A target minimum direct gap in films that contain oxygen

Here's the question. We have 12 films that contain oxygen. Which one has a minimum direct gap of 1.03 eV, within 0.10 eV? We calculate the minimum direct gap with RPBE in SIESTA 5.4.2, one candidate at a time. Each candidate has a known mean nearest-neighbour distance from earlier calculations. They are listed below.

| candidate | crystal structure | film | mean nearest-neighbour distance (Å) |
|---|---|---|---|
| ZrSiO4(110) | I4_1/amd | 4.7 Å | 1.75 |
| In2O3(10-11) | R-3c | 4.6 Å | 2.13 |
| Si2Sn3O10(001) | – | 8 Å, Si at the surface | 1.83 |
| GeO2(0001) | P3_221 | 7.7 Å | 1.81 |
| SnO2(001) | – | 8 Å, Sn at the surface | 2.04 |
| ZrHfO4(001) | – | 8 Å, O at the surface | 2.03 |
| SiO2(100) | rutile | 4.2 Å | 1.72 |
| ZnP2O6(001) | C2/c | 9.5 Å | 1.60 |
| Ta2O5(010) | Cmmm | 6.6 Å | 1.95 |
| TiO2(110) | rutile | 9.9 Å | 1.91 |
| SiGeO4(110) | I4_1md | 4.3 Å | 1.77 |
| Hf2Sn3O10(001) | – | 8 Å, Hf at the surface | 2.01 |

In films that contain oxygen, earlier results link the two the other way round. A larger mean nearest-neighbour distance mostly means a smaller minimum direct gap. We let that steer the choice.

Start with SiO2(100). It comes out at 4.49 eV. Above target. Next is In2O3(10-11), whose mean nearest-neighbour distance is larger, at 2.13 Å. We get 1.02 eV. That is close enough to 1.03 eV. We are done after two runs.